# Worked exercise: searching crystals of space group R3m for a given volume per atom

Which of 12 crystals of space group R3m has a volume per atom of 24.806 Å³, within 0.700 Å³? The volume per atom is calculated with PET-OMAD-S in UPET, one candidate at a time. We already know the mean atomic mass of all candidates:

```
candidate,mean atomic mass (u)
AlInP2,50.9
GaAgO2,52.4
In3B4Sb4As3,78.5
TiMoN,52.6
Nb3VC2N2,47.7
Zn5Te3S2,77.4
ZrTaC2,74.0
SnPb6Te6Se,157.6
Si3GeC4,25.6
InSbSe3,94.7
VWPC,69.4
Al2In3Sb3As2,91.4
```

Earlier calculations on crystals of space group R3m show that the volume per atom mostly increases with the mean atomic mass. This rule, which we apply only to crystals of space group R3m, guides the choice.

We start with Nb3VC2N2. The calculation gives 10.283 Å³.

This is too low, so we turn to a crystal with a higher mean atomic mass: InSbSe3, with 94.7 u. It gives 24.323 Å³.

We have found the crystal we were looking for, which ends the search.